### A worked example: biaxial strain in the (001) plane and the electronic permittivity of BaTiO3 (P4mm)

For BaTiO3 (P4mm), we look for the biaxial strain in the (001) plane that gives an electronic permittivity of 6.35 (within 0.02). Calculations with PBEsol in VASP will tell us. Keep in mind that we cannot pick any setting we like. Runs exist for -1.5, -0.75, 0, +0.75 and +1.5 % and nothing else.

The first run is at 0 %. It gives 6.29. That is too low. One run does not tell us which way to go. So we make a second run, at −1.5 %. It gives 6.09. Draw a straight line through the last two runs. It reaches the target at about +0.45 %. The nearest available setting is +0.75 %. It gives 6.39. No setting reaches the target. The target of 6.35 lies between the results for 0 % and +0.75 %, which are neighbours, but neither is within the tolerance. The closest is +0.75 %, with 6.39. A straight line between the two results reaches the target at about +0.45 %.

For reference, the next table repeats each run from the text above, in the sequence in which the runs were carried out.

```json
[
  {"strain (%)": 0, "electronic relative permittivity": 6.29},
  {"strain (%)": -1.5, "electronic relative permittivity": 6.09},
  {"strain (%)": 0.75, "electronic relative permittivity": 6.39}
]
```